Here we search 16 films with (010) faces for one whose ionisation energy comes to 5.5 eV within 0.1 eV. Calculations with LDA in CP2K are run for one candidate at a time. Before these calculations, the structures had been relaxed with another method, PBEsol. The table below lists the band gap for each candidate, taken from earlier calculations.

```
candidate       crystal structure                     film  band gap (eV)
ZrTiO4(010)                    Pc                    9.9 Å            3.5
Ga3AlN4(010)                   Cm                    7.9 Å            1.9
Cd2SnO4(010)                 Pbam                   10.0 Å            0.6
Al4Sb3As(010)                  Cm                    4.3 Å            1.5
AlIn2Sb2P(010)                 Cm                    8.8 Å            1.0
Si2N2O(010)                Cmc2_1                   11.0 Å            3.4
ScGa2InN4(010)                  –  12 Å, Sc at the surface            1.0
Zn4SeS3(010)                   Cm                    7.7 Å            2.5
CaAgSb(010)                  Pnma                    4.6 Å            0.5
Cd3HgTe4(010)                  Cm                    9.2 Å            1.4
ScInN2(010)                  C2/m                    6.5 Å            0.3
Cu2BrCl(010)               Pmc2_1                   19.8 Å            0.7
Ge3TeSeS(010)                  Cm                    7.9 Å            0.8
TiO2(010)                  P2_1/c                    4.9 Å            2.8
K3Na2Cl5(010)                Immm                   12.1 Å            4.8
La2ScInO6(010)             P2_1/c                    5.7 Å            2.9
```

Our choice was guided by earlier results for films with (010) faces, which show that those with a larger band gap mostly also have a higher ionisation energy.

We start with AlIn2Sb2P(010). Its ionisation energy is 5.1 eV. The result is below the target. Following the rule of thumb, we turn to a larger band gap and try Al4Sb3As(010) (1.5 eV), which gives 5.4 eV. This crystal fulfils the target of 5.5 eV. It is the one we were looking for, found after two runs.